### Choosing biaxial strain in the (110) plane to set the mean nearest-neighbour distance of BaSrZr2O6 (P4/mmm)

Question: what biaxial strain in the (110) plane gives BaSrZr2O6 (P4/mmm) a mean nearest-neighbour distance of 2.233 Å, within 0.002 Å? The runs below use MACE-MPA-0+D3(BJ) as implemented in MACE 0.3.16. Runs are available at -2.4, -1.6, -0.8 and 0 % and at no other settings.

I start at 0 % and obtain 2.267 Å. Result so far: too high. It is known that stretching a crystal usually moves its atoms apart, which points to -1.6 %. That run gives 2.245 Å. Drawing a straight line through the last two results puts the target near -2.47 %. At -2.4 %, the nearest setting, I obtain 2.234 Å. This result lies within the tolerance of the target, and I stop after three runs.